Using SIESTA 5.4.2 with PBEsol, we determined which pressure brings the band gap of Li2TaNbO6 (R-3) to 2.764 eV, allowing a deviation of 0.010 eV. All calculations used structures that had been relaxed beforehand with PBE. Runs are available at 0, 3, 6, 9 and 12 GPa and at no other settings.

We began at 0 GPa, which yields 2.649 eV. An undershoot at the very first run, which used the outermost setting, leaves a single direction open. Moving one step in that direction, to 6 GPa, gives 2.768 eV. This meets the target within the tolerance, and the search is therefore complete.